### Choosing the share of Ga replaced by In for a set lattice parameter c in GaAlP2 (R3m)

At which share of Ga replaced by In does the lattice parameter c of GaAlP2 (R3m) reach 19.8522 Å, within 0.0400 Å? Calculations with PBE in the unnamed code answer this. The available settings are limited to 0, 33.3, 66.7 and 100 %.

The search begins at 33.3 %, which gives 19.3064 Å. The result is too low, and one run cannot show the direction. So the next run is at 0 %, which gives 19.0769 Å. The last step went the wrong way. The next run is on the other side, at 66.7 %. It gives 19.5714 Å. The step helped but did not reach the target. A further step to 100 % gives 19.8762 Å. The target is met at 100 %, with 19.8762 Å. That took four runs. The runs, interpolated, place exactly 19.8522 Å near 97.4 %.

Below is every run from this search, earliest first.

```
share replaced (%)    c (Å)
33.3                19.3064
0                   19.0769
66.7                19.5714
100                 19.8762
```